Finding a crystal with a given longitudinal speed of sound among crystals of space group I4mm

Among 13 crystals of space group I4mm, which one has a longitudinal speed of sound of 7.424 km/s, within 0.100 km/s? To answer this, we calculate the longitudinal speed of sound with r2SCAN in the unnamed code, one candidate after another.

The table below gives the mean nearest-neighbour distance of each candidate, taken from earlier calculations.

| candidate | mean nearest-neighbour distance (Å) |
|---|---|
| Ti2V2Si4As3P | 2.53 |
| LaGa3Rh | 2.62 |
| WSiGe | 2.62 |
| Ba4I2BrClF4 | 2.92 |
| SrPdGe3 | 2.68 |
| TiAlIr | 2.62 |
| NbVMo | 2.68 |
| TaWGe | 2.76 |
| BaCa3Sb2O | 2.78 |
| BaSr3Sb2O | 2.92 |
| Ti2Al2RhIrRu2 | 2.61 |
| VWGe | 2.66 |
| TiAlRu | 2.61 |

Among crystals of space group I4mm, a larger mean nearest-neighbour distance mostly goes with a lower longitudinal speed of sound. We use this to guide the search.

1. We begin with BaSr3Sb2O. The result is 3.931 km/s.
2. The value is too low. A smaller mean nearest-neighbour distance is called for, so Ti2Al2RhIrRu2 comes next (2.61 Å). The result is 6.346 km/s.
3. This is too low. The next candidate should have a smaller mean nearest-neighbour distance. We take Ti2V2Si4As3P, with a mean nearest-neighbour distance of 2.53 Å. It gives 7.477 km/s.

With this result the target is met. The search ends here.